## Finding the share of N replaced by C that gives ZrN (NiAs type) the wanted volume per atom

Here we search for the share of N replaced by C that gives ZrN (NiAs type) a volume per atom of 12.49 Å³, within 0.05 Å³. Each run is a calculation with PBEsol in GPAW. One practical point before we go on: calculations can be done only at 0, 33.3, 66.7, 83.3 and 100 %.

The first run, at 0 %, gives 11.72 Å³.

Here is what we know so far: the first run used the end of the range, and its value is too low. The remaining settings all lie on one side of it. Trying 33.3 % next, we get 12.05 Å³.

The linear estimate from the last two runs is about 78 %. The closest setting we can use is 83.3 %, which gives 12.52 Å³.

We have hit the target of 12.49 Å³ closely enough, so no more runs are needed. In total the search took three runs.